For Nb5CN4 (R-3m), the pressure is sought at which the lattice parameter a equals 3.1005 Å to within 0.0010 Å. The runs are done with PBEsol in VASP 6.6.1. Runs are available only at 0, 1.5, 3 and 6 GPa.

A first calculation at 0 GPa yields 3.1056 Å. So far the value was too high. The next setting, 3 GPa, lies on the side indicated by the fact that pressure usually shortens the lattice parameters. Its result was 3.0954 Å.

A linear estimate points to roughly 1.5 GPa, so the next run is at the nearest setting, 1.5 GPa. It gives 3.1003 Å. The value is close enough to the target, so no further run is needed. The search took three runs.